## Screening films that contain nitrogen by electron affinity

Of 8 films that contain nitrogen, we looked for one with an electron affinity of 1.9 eV to within 0.1 eV, calculating the electron affinity with TPSS in VASP for one candidate at a time. The structures had been relaxed beforehand with r2SCAN. From earlier calculations, the candidates had the following values of band gap:

```json
[
  {"candidate": "TaNO(001)", "crystal structure": "P2_1/c", "film": "10.3 Å", "band gap (eV)": 1.98},
  {"candidate": "ScAlN2(11-20)", "crystal structure": "P3m1", "film": "10.0 Å", "band gap (eV)": 2.30},
  {"candidate": "AlBN2(11-20)", "crystal structure": "P3m1", "film": "7.1 Å", "band gap (eV)": 2.67},
  {"candidate": "CaLiN(010)", "crystal structure": "Pnma", "film": "7.3 Å", "band gap (eV)": 0.82},
  {"candidate": "Hf2N2O(101)", "crystal structure": "I4/mmm", "film": "3.7 Å", "band gap (eV)": 3.19},
  {"candidate": "InN(110)", "crystal structure": "zinc blende", "film": "5.4 Å", "band gap (eV)": 0.66},
  {"candidate": "H4BrN(110)", "crystal structure": "P-43m", "film": "11.2 Å", "band gap (eV)": 4.05},
  {"candidate": "Sc5InN6(100)", "crystal structure": "C2/m", "film": "14.3 Å", "band gap (eV)": 0.28}
]
```

In earlier results for films that contain nitrogen, the electron affinity was mostly smaller when the band gap was larger. The candidates were chosen with this in mind.

The first candidate was AlBN2(11-20), with an electron affinity of 2.2 eV.

The result was above the target, so Hf2N2O(101) came next, at a larger band gap of 3.19 eV. It gave 2.0 eV.

That matched the target of 1.9 eV, so the search stopped after two runs.